### Candidate search for a given volume per atom among crystals that contain oxygen

Among 12 crystals that contain oxygen, one with a volume per atom of 12.36 Å³ ± 0.10 Å³ is sought. Each candidate is calculated in turn, using CHGNet 0.3.0 in the chgnet package.

Candidates and their known mean atomic mass:

| candidate | mean atomic mass (u) |
|---|---|
| La2WO6 (I-42m) | 61.96 |
| InCuO2 (R-3m) | 52.59 |
| In2CuSnO6 (P-6m2) | 50.79 |
| La2TiFeO6 (P4/mmm) | 47.75 |
| Ga2O3 (R-3c) | 37.49 |
| TiTaO4 (P-4m2) | 48.80 |
| MgCo2O3 (P3m1) | 31.69 |
| VInAg2O5 (P4mm) | 51.28 |
| CdCO3 (R-3c) | 34.48 |
| BiFeO3 (R3c) | 62.56 |
| Al2GaInO6 (P-3m1) | 33.45 |
| La3Ti2N3O4 (I-4m2) | 51.54 |

For crystals that contain oxygen, earlier results indicate that mean atomic masses and volumes per atom mostly rise together. Candidates are chosen accordingly. Candidate 1, Al2GaInO6: volume per atom 10.57 Å³. The value is too low. La2TiFeO6, with a higher mean atomic mass of 47.75 u, comes next and gives 12.41 Å³. This is the crystal that was sought. The search ends.